To find the strain along [010] under uniaxial stress at which GdY3Cu2O8 (Amm2) has a density of 6.58 g/cm³ (within 0.01 g/cm³), I ran PBEsol calculations in the unnamed code. The set of possible settings is fixed: -2, -1, 0, +1 and +2 %.

At 0 %, the first calculation gives 6.62 g/cm³. So far the value is too high. The next setting follows from the fact that stretching a crystal usually lowers its density, which points to +1 %. Its result is 6.58 g/cm³. That result is within the tolerance of the target, which ends the search.